At which pressure does the electron mean free path at 300 K of YB2 (P6/mmm) come to 10.49 nm, within 0.07 nm? This is determined with r2SCAN in the unnamed plane-wave code. No settings other than 0, 3, 6 and 12 GPa were considered in the runs.

Starting at 3 GPa, a value of 10.12 nm is obtained. The value falls short of the target, but the direction of change cannot be told from a single run. A further run at 0 GPa gives 9.71 nm. From the last two runs, a straight line suggests about 5.7 GPa. The closest setting available is 6 GPa, which yields 10.48 nm. With this, the tolerance is satisfied. In total, three runs were made.